Among 13 crystals that contain indium, we look for one with a shear modulus of 65 GPa within 2 GPa. MACE-MPA-0 calculations in MACE 0.3.16 handle one candidate after the other.

Earlier calculations give the mean nearest-neighbour distance of each candidate, listed below.

| candidate | mean nearest-neighbour distance (Å) |
|---|---|
| AlGa2InSb4 (Pm) | 2.700 |
| InCo4AuSe8 (F-43m) | 2.437 |
| In6AsP5 (P3m1) | 2.592 |
| Hf2InFe4As (R-3m) | 2.532 |
| InBiSbAs (R3m) | 2.984 |
| InFe2Co4Sb (R-3m) | 2.549 |
| In5CuO8 (F-43m) | 2.150 |
| In2PN (P-4m2) | 2.308 |
| AlGa3In4N8 (Pm) | 1.998 |
| Ta4InTe4Se4 (F-43m) | 2.626 |
| Ga4In4As5P3 (P3m1) | 2.506 |
| AlGaInN3 (Cmc2_1) | 1.948 |
| AlGaIn2P4 (P-42m) | 2.449 |

The search draws on a trend from earlier results: crystals that contain indium with a larger mean nearest-neighbour distance mostly have a lower shear modulus.

The search begins with InCo4AuSe8, which gives 27 GPa. Since the value is too low, we move to a smaller mean nearest-neighbour distance and calculate AlGa3In4N8 (1.998 Å), which yields 64 GPa. This crystal reaches the target of 65 GPa within the tolerance, and the search stops.